### In search of the right biaxial strain in the (0001) plane: the density of SiO2 (P3_221)

At which biaxial strain in the (0001) plane does the density of SiO2 (P3_221) reach 2.83 g/cm³, within 0.01 g/cm³? Calculations with non-SCC DFTB in DFTB+ 25.1 are used to answer this question. Calculations are available only at the following settings: -2.4, -1.2, 0, +1.2 and +2.4 %.

An initial run is made at 0 %, and it gives 2.71 g/cm³. It is well established that stretching a crystal usually lowers its density. As the current result was too low, the setting -1.2 % was the sensible next choice, and it returned 2.77 g/cm³.

On a linear estimate from the last two runs, the target lies near -2.4 %. The nearest setting on offer is -2.4 %, with a result of 2.83 g/cm³. The value is acceptably close to 2.83 g/cm³, and no further runs are required.

The table below lists every run described above, in the order in which the runs were carried out.

```
strain (%)  density (g/cm³)
0                      2.71
-1.2                   2.77
-2.4                   2.83
```